The question here is at which share of In replaced by Al the lattice parameter b of In5Sb2As3 (Cm) reaches 4.278 Å, within 0.010 Å. Calculations with PBEsol in VASP are used to answer it. Within this work, runs are possible at 0, 20, 60, 80 and 100 % and at no other settings.

First, 80 % is tried, giving 4.220 Å. This is too low, and a single run does not show which way to go, so a second run is made at 100 %. It gives 4.165 Å. Linear estimation from the last two runs gives about 59 %. Of the available settings, 60 % lies nearest, and it yields 4.279 Å. This is within the tolerance, so the search ends here.